Question: which of 14 films that contain titanium has a density of states near the Fermi level of 0.43 states/eV per atom, within 0.03 states/eV per atom? The density of states near the Fermi level is calculated with PBEsol in the unnamed code, one candidate at a time.

For each candidate, the mean nearest-neighbour distance from earlier calculations is as follows.

```
candidate,crystal structure,film,mean nearest-neighbour distance (Å)
HfTiSi2Ge2(110),F222,4.3 Å,2.5658
Ti2SiGe(010),C2/m,5.4 Å,2.6185
Ti3Mn3Rh3SiGe2(110),–,"13 Å, Si at the surface",2.5146
TiRu2Si(110),Heusler,6.3 Å,2.5143
ZrTiSi2(100),P2_1/m,5.1 Å,2.5783
LiTiO2(11-20),R-3m,4.3 Å,1.9240
TiSiGe(110),F222,6.3 Å,2.4495
Ti2Ta3W5(100),–,"8 Å, Ti at the surface",2.6630
HfTiSiGe(010),Pm,12.9 Å,2.5370
TiTaCN(11-20),R3m,6.1 Å,2.0467
ZrTiSi2Ge2(100),C2,6.6 Å,2.5988
TiTa2Si2(100),P4/mbm,9.9 Å,2.5073
Ti5AlSb2(101),I4/mcm,6.9 Å,2.7047
TiNbAlC(11-20),P-6m2,7.6 Å,2.2393
```

Among films that contain titanium, a larger mean nearest-neighbour distance mostly goes with a higher density of states near the Fermi level, according to earlier results. The choice of the next candidate follows this trend.

TiSiGe(110) is taken first. Result: 0.49 states/eV per atom. This is too high, so a crystal with a smaller mean nearest-neighbour distance is next: TiNbAlC(11-20), with a mean nearest-neighbour distance of 2.2393 Å. It gives 0.59 states/eV per atom. The result for TiNbAlC(11-20) moved away from the target, against the rule of thumb. The mean nearest-neighbour distance is therefore not all that counts. The search continues. Since the result exceeds the target, the search turns to TiTaCN(11-20), whose mean nearest-neighbour distance is smaller, at 2.0467 Å. Its result is 0.41 states/eV per atom. This crystal satisfies the tolerance for the target value 0.43 states/eV per atom, which ends the search after three runs.